For SO2 (Aea2), where does the minimum direct gap hit 3.430 eV, to within 0.020 eV, as we vary the pressure? We find out with r2SCAN in VASP 6.6.1. The crystal structures were relaxed beforehand with HSE06+D3, and these calculations start from those structures. What we have to work with is a fixed set of settings, namely 0, 1.5, 3 and 6 GPa.

Beginning at 0 GPa, the result is 3.828 eV.
The first run lay at the limit of the available settings, and its value is too high. Of the settings left, 3 GPa is taken next. The result is 3.606 eV.
The linear estimate from the last two runs is about 5.4 GPa. We take 6 GPa, as close as we can get, which gives 3.441 eV.
This lands close enough to 3.430 eV, so we are done after three runs.

Below, the runs we just went through are gathered into a single table, kept in the order they were done.

| pressure (GPa) | minimum direct gap (eV) |
|---|---|
| 0 | 3.828 |
| 3 | 3.606 |
| 6 | 3.441 |